## Searching crystals that contain ruthenium for a target density

Among 12 crystals that contain ruthenium, we look for one with a density of 12.2 g/cm³ within 0.2 g/cm³. PBE calculations in VASP 6.6.1 handle one candidate after the other. Each candidate comes with a known mean atomic mass, listed below.

| candidate | mean atomic mass (u) |
|---|---|
| FeRu2Bi (Heusler) | 117 |
| ZnRuP2 (R3m) | 57 |
| FeRu (Cmmm) | 78 |
| SrCu3Ru4O12 (Im-3) | 44 |
| CoAg2Ru (Heusler) | 94 |
| Co2NiRu (P4/mmm) | 69 |
| Co2RuSi (Heusler) | 62 |
| RuSe2 (rutile) | 86 |
| Zn2RhRu (Heusler) | 84 |
| ZrTi2RuO8 (Immm) | 35 |
| Ni3RuSi8 (Cmmm) | 42 |
| Co7Ru (Amm2) | 64 |

For crystals that contain ruthenium, earlier results link a higher mean atomic mass to a higher density in most cases, and the choice of the next candidate follows this trend.

For SrCu3Ru4O12, the first candidate, the calculation yields 6.9 g/cm³.

That is too low, so the next candidate has a higher mean atomic mass: CoAg2Ru, at 94 u. It gives 10.1 g/cm³.

Too low, so we choose FeRu2Bi, whose mean atomic mass is higher at 117 u. Its result is 12.1 g/cm³.

After three runs, FeRu2Bi reaches 12.1 g/cm³, within the tolerance.